Objective: identify which of 9 crystals of space group P3m1 that contain nitrogen has a Young's modulus of 357 GPa, within 9 GPa. The Young's modulus is calculated with PBEsol in VASP, one candidate at a time. Known volumes per atom of the candidates, from earlier calculations, are as follows.

```json
[
  {"candidate": "MgSnN2", "volume per atom (Å³)": 14.036},
  {"candidate": "Ta2VCN2", "volume per atom (Å³)": 10.166},
  {"candidate": "Al2GaPN2", "volume per atom (Å³)": 13.614},
  {"candidate": "TiCrN", "volume per atom (Å³)": 10.595},
  {"candidate": "TaVN", "volume per atom (Å³)": 11.828},
  {"candidate": "TiMoN", "volume per atom (Å³)": 11.964},
  {"candidate": "TiWN", "volume per atom (Å³)": 11.943},
  {"candidate": "ZrMoN", "volume per atom (Å³)": 13.802},
  {"candidate": "ScAlIn2N4", "volume per atom (Å³)": 13.895}
]
```

Within crystals of space group P3m1 that contain nitrogen, earlier results link a larger volume per atom to a lower Young's modulus in most cases. The selection relies on this. Candidate 1: ScAlIn2N4. Result: 151 GPa. The last value is too low. Moving to a smaller volume per atom, the next candidate is TaVN, with 11.828 Å³. It gives 354 GPa. Result accepted: TaVN, with 354 GPa. This meets the target of 357 GPa after two runs.